Among 12 crystals that contain oxygen, I searched for one with a minimum direct gap of 7.761 eV, to within 0.200 eV, calculating candidates one by one with SCAN in VASP. The crystal structures were relaxed beforehand with LDA, not with the method used here. Below are the candidates with their known mean atomic mass.

```
candidate           mean atomic mass (u)
CaHfO2F2 (R3m)                        48
TaAlPb2O6 (P4/mmm)                    72
ScTaO4 (P-4m2)                        48
LiAlO2 (R-3m)                         16
Sr2LuNbO6 (P4/mmm)                    54
ZrTiO4 (Pc)                           34
Ta2O5 (Cmmm)                          63
HfTiO4 (I-4m2)                        48
ScTaPb2O6 (P4/mmm)                    74
TiSi2O6 (C222)                        22
TiSnPb2O6 (I4/m)                      68
Zn4WO7 (F-43m)                        46
```

The choice is guided by earlier results for crystals that contain oxygen, where a higher mean atomic mass has mostly come with a smaller minimum direct gap. The first run, on CaHfO2F2, gives 6.066 eV. To bring the value up I go to a lower mean atomic mass: ZrTiO4 at 34 u gives 3.434 eV. The rule of thumb fails for ZrTiO4: the result moved away from the target. Clearly the mean atomic mass is not all that matters. I keep searching. To bring the value up I go to a lower mean atomic mass: LiAlO2 at 16 u gives 7.847 eV. I stopped here, since this crystal fits the target of 7.761 eV.